# Matching a wanted maximum atomic spin moment within films that contain platinum

Which of 12 films that contain platinum has a maximum atomic spin moment of 1.98 μB, within 0.09 μB? The maximum atomic spin moment is computed one candidate at a time with PBEsol in VASP 6.6.1. Here are the candidates with their density of states near the Fermi level, taken from earlier calculations:

```
candidate	crystal structure	film	DOS within 0.2 eV of the Fermi level (states/eV per atom)
Co3Pt(111)	Cu3Au type	6.2 Å	1.3
Ni4PdPt(110)	–	8 Å, Pd at the surface	1.7
Fe3CoNiPt(110)	P4mm	5.6 Å	0.9
Ni2Pt(10-11)	P-3m1	6.4 Å	1.7
MnAlPt(11-20)	P6_3/mmc	6.4 Å	0.8
Fe3Ni2Pt(100)	C2/m	3.8 Å	1.1
Fe2Ni3Pt(110)	P4/mmm	5.4 Å	1.3
Fe9Pt5Ru6(111)	–	11 Å, Ru at the surface	1.4
CoNiPt(100)	P4/nmm	3.9 Å	1.4
Co3Ni2Pt(001)	I4_1/amd	21.0 Å	1.2
Fe5Ni4Pt(110)	P4/mmm	7.2 Å	1.1
Fe3NiPt(001)	–	13 Å, Pt at the surface	0.9
```

Going by past results for films that contain platinum, those with a higher density of states near the Fermi level mostly show a smaller maximum atomic spin moment, and the candidate is chosen accordingly.

1. The first candidate is Ni2Pt(10-11), with a maximum atomic spin moment of 0.80 μB.
2. Fell short. Next, Co3Pt(111), whose density of states near the Fermi level is lower at 1.3 states/eV per atom, gives 1.80 μB.
3. By a linear estimate the target needs a density of states near the Fermi level of about 1.2 states/eV per atom. I ran Co3Ni2Pt(001) (1.2 states/eV per atom), the nearest remaining, and got 1.92 μB.

That is the one, so no further candidates need to be checked.